# Exercise: adjusting the strain along [100] under uniaxial stress to set the effective hole mass of AgNO2 (Imm2)

Using VASP with rev-vdW-DF2, we search for the strain along [100] under uniaxial stress at which the effective hole mass of AgNO2 (Imm2) equals 1.59 mₑ within 0.01 mₑ. The set of available settings is limited to -1.2, 0, +1.2 and +2.4 %.

The first run, at 0 %, gives 1.63 mₑ.

The value is too high. A second run, at -1.2 %, is needed to see which direction helps, and it gives 1.59 mₑ.

The target of 1.59 mₑ is met within the tolerance, and the search ends here.